Calculations with PBEsol in Quantum ESPRESSO were used to determine the pressure for which Mn2SeS (P-6m2) reaches a volume per atom of 12.30 Å³, within 0.10 Å³. Calculations are available only at 0, 5, 10, 15 and 20 GPa, so the answer is limited to these settings.

The first run, at 0 GPa, gives 16.03 Å³. So far the result is too high. Because pressure lowers the volume per atom, the search continued with 10 GPa and obtained 13.12 Å³. The last two runs, joined by a straight line, suggest roughly 12.8 GPa, and the nearest setting we could use, 15 GPa, yields 12.62 Å³. A linear estimate from the last two runs points to about 18.2 GPa. We used 20 GPa, as near to this as possible, and found 12.25 Å³. That is close enough to the target, 12.30 Å³, and the search stops here after four runs.

All of these runs are collected in the following table in the order in which they were carried out.

| pressure (GPa) | volume per atom (Å³) |
|---|---|
| 0 | 16.03 |
| 10 | 13.12 |
| 15 | 12.62 |
| 20 | 12.25 |